Among crystals of space group Pmm2 that contain ruthenium: a crystal with a target maximum zone-centre phonon frequency without LO shift

For 14 crystals of space group Pmm2 that contain ruthenium, a maximum zone-centre phonon frequency without LO shift of 392 cm⁻¹ is sought, within 8 cm⁻¹. One candidate at a time is calculated, using PET-OMat-S in UPET. The table below gives the known mean atomic mass of every candidate.

```
candidate    mean atomic mass (u)
Fe2CoPt2Ru3                   108
Co3Ni2Ru3                      75
NbCo2Ru                        78
ZnRuB4                         35
CuRu3                          92
TaNbIrRu5                     121
Al5Ni2IrRu                     61
Nb3Co2NiRu6                    88
Ru12WMo3                      105
Al4Ni2IrRu                     65
Ni3Ru5                         85
TaNbRhRu5                     110
Al5Ag2IrRu                     72
TaNbCoRu5                     105
```

Earlier results are available for crystals of space group Pmm2 that contain ruthenium. They show that those with a higher mean atomic mass mostly have a lower maximum zone-centre phonon frequency without LO shift, and the candidates are chosen accordingly.

1. The first choice is CuRu3, with a result of 253 cm⁻¹.
2. Too low a value is found. Next comes Al5Ag2IrRu, whose mean atomic mass is lower, at 72 u. The result is 382 cm⁻¹.
3. The value is too low. The next candidate, Al5Ni2IrRu, has a lower mean atomic mass (61 u). For it, 393 cm⁻¹ is obtained.

This is the crystal that was looked for, and the search ends.